For Mn3Fe2Ni5 (P4/mmm), the question was which biaxial strain in the (001) plane would bring the density of states near the Fermi level to 1.043 states/eV per atom, within 0.008 states/eV per atom. Runs with LDA in VASP 6.6.1 were made to settle it. Before these calculations, the crystal structures had been relaxed with PBE. Runs could be carried out only at -0.75, 0, +0.75 and +1.5 %, so the search was restricted to these settings.

A first run was made at +0.75 %. It gave 0.993 states/eV per atom.

Too low, but one run alone did not reveal which way to move. A run at +1.5 % followed and gave 0.949 states/eV per atom.

Treating the last two results as lying on a straight line gave an estimate of about -0.10 %, so the next run was made at 0 %, yielding 1.039 states/eV per atom.

With the result inside the tolerance around the target of 1.043 states/eV per atom, the search finished after three runs.

For reference, the runs were tabulated as follows, in the sequence in which they were performed.

| strain (%) | DOS within 0.2 eV of the Fermi level (states/eV per atom) |
|---|---|
| 0.75 | 0.993 |
| 1.5 | 0.949 |
| 0 | 1.039 |